Using CP2K at the optB88-vdW level, I search for the share of Se replaced by S that brings the band gap of ZrHfSnSe6 (single layer) to 1.04 eV, with a tolerance of 0.03 eV. The settings available to me were 0, 16.7, 66.7, 83.3 and 100 %, and I have no results in between.

I start at 83.3 % and obtain 0.76 eV.

Since the result is too low and one run does not indicate the direction, I add a run at 100 %, which gives 1.05 eV. I reach the target at 100 % with 1.05 eV, after two runs in total.